Selecting a crystal from crystals that contain oxygen by its density of states near the Fermi level

Using PBEsol in VASP, I calculate the density of states near the Fermi level of 10 crystals that contain oxygen one at a time until one reaches 0.59 states/eV per atom within 0.02 states/eV per atom. From earlier calculations I already have the volume per atom for every candidate:

| candidate | structure | volume per atom (Å³) |
|---|---|---|
| LiNiO2 | R-3m | 8.246 |
| AlGaO3 | cubic perovskite | 9.610 |
| ScTiBi2O6 | Amm2 | 13.421 |
| SrAuO2 | P4/mmm | 14.851 |
| InCd2PO2 | I4/mmm | 17.233 |
| KTiSeO | Pmm2 | 23.195 |
| SmVO3 | cubic perovskite | 10.970 |
| Fe2SnPbO6 | P4/mmm | 10.981 |
| GaCuSO | P3m1 | 14.843 |
| Sr2ScVO6 | P4/mmm | 12.278 |

The choice follows what earlier results show for crystals that contain oxygen, namely that the density of states near the Fermi level tends to fall as the volume per atom rises.

I start with SrAuO2, which gives 0.12 states/eV per atom. Too low, so I move to a smaller volume per atom and pick Fe2SnPbO6 (10.981 Å³). The result is 0.43 states/eV per atom. From the last two results, a linear estimate puts the target at a volume per atom of about 8.984 Å³. Among the remaining crystals, AlGaO3 is closest with 9.610 Å³. It gives 0.41 states/eV per atom. The result for AlGaO3 moved away from the target, against the rule of thumb, so the volume per atom is not all that counts. I continue the search. To bring the value up, we pick a crystal whose volume per atom is smaller: LiNiO2, at 8.246 Å³. The result is 0.59 states/eV per atom. This crystal meets the target, and I end the search.